The goal is a uniaxial stress of −0.335 GPa for Sb8Te3Se9 (Pm), within 0.060 GPa. We vary the strain along [010] under uniaxial stress and calculate with PBE+D3(BJ) in VASP. Calculations are available only at -1, -0.5, +0.5 and +1 %.

A first run at −1 % yields −0.626 GPa. The value so far is too low. Since more stretching needs more tensile stress, the next run uses −0.5 %. It gives −0.305 GPa. It matches the target of −0.335 GPa within the tolerance. No further runs are needed.